Exercise: at which biaxial strain in the (0001) plane does the elastic constant C33 of GaAlP2 (P3m1) reach 187.47 GPa, within 1.00 GPa? We answer this with calculations using PBEsol in Quantum ESPRESSO 7.5. A calculation is possible at -2, -1, 0, +1 and +2 %, but at no other setting.

We start at 0 %. The result is 180.41 GPa. Too low. With one point we cannot tell which way to move. So we try +1 %. The result is 173.55 GPa. A linear estimate from the last two runs gives about −1.0 %. The nearest available setting is −1 %. There we get 188.14 GPa. This meets the target of 187.47 GPa within the tolerance. The search took three runs.